Finding a crystal among films with (11-20) faces that has the wanted density of states near the Fermi level

This entry follows a search through 10 films with (11-20) faces for a density of states near the Fermi level of 0.92 states/eV per atom, within 0.02 states/eV per atom. Each candidate is calculated in turn with PBEsol, using the unnamed plane-wave code.

Earlier calculations have already provided the mean nearest-neighbour distance for all candidates. They are:

| candidate | crystal structure | film | mean nearest-neighbour distance (Å) |
|---|---|---|---|
| La2Al2I(11-20) | P6_3/mmc | 6.5 Å | 2.95 |
| TaWMoP3(11-20) | P3m1 | 4.8 Å | 2.42 |
| Ti2SeS(11-20) | P-6m2 | 8.2 Å | 2.40 |
| ZrHfTiN3(11-20) | P3m1 | 9.4 Å | 2.11 |
| Sc2BiP(11-20) | P6_3/mmc | 7.6 Å | 2.63 |
| Ta2Nb2C3(11-20) | R3m | 4.7 Å | 2.07 |
| AlGaPN(11-20) | R3m | 5.1 Å | 1.92 |
| Al3Ga3Cu3Ir(11-20) | – | 8 Å, Ga at the surface | 2.45 |
| MnNiSb2(11-20) | – | 8 Å, Ni at the surface | 2.53 |
| TiCrC2(11-20) | R-3m | 8.8 Å | 1.98 |

The choice is guided by earlier results for films with (11-20) faces, where the density of states near the Fermi level is mostly higher when the mean nearest-neighbour distance is larger. First up is AlGaPN(11-20). Its density of states near the Fermi level comes out at 0.34 states/eV per atom. The result is below the target, so the next candidate should have a larger mean nearest-neighbour distance. Sc2BiP(11-20), with 2.63 Å, comes out at 0.69 states/eV per atom. Since that is too low, we pick La2Al2I(11-20), whose mean nearest-neighbour distance is larger at 2.95 Å. Its result is 0.91 states/eV per atom. This is the crystal the search was after, found after three runs.